Among 11 crystals of space group P-31m, the aim is to find a crystal with a maximum zone-centre phonon frequency without LO shift of 292.6 cm⁻¹, within 4.0 cm⁻¹. Each candidate is calculated in turn, using r2SCAN in the unnamed code. The table below gives the mean atomic mass of each candidate, which is available before the search begins.

```
candidate	mean atomic mass (u)
PbSb2O6	60.7
BaSb2O6	53.0
SrSb2O6	47.5
Mg5ZnTe6	79.4
Li2NbF6	24.5
SrBi2O6	66.8
SrRu2O6	42.9
Mn2ZnO6	30.1
CaCo2O6	28.2
CaSb2O6	42.2
Mn2FeP6C6	28.2
```

Since, among crystals of space group P-31m, the maximum zone-centre phonon frequency without LO shift has mostly been lower where the mean atomic mass is higher, the workflow takes this into account when choosing the next candidate.

Starting the search, CaSb2O6 is calculated first and gives 665.0 cm⁻¹. With the last result too high, PbSb2O6 is chosen next for its higher mean atomic mass of 60.7 u. Its calculation gives 658.7 cm⁻¹. This is too high, so the next candidate should have a higher mean atomic mass. The choice is Mg5ZnTe6, whose mean atomic mass is 79.4 u, and it gives 291.8 cm⁻¹. Since the result lies within the tolerance around the target of 292.6 cm⁻¹, this crystal is the one sought, and the search is complete.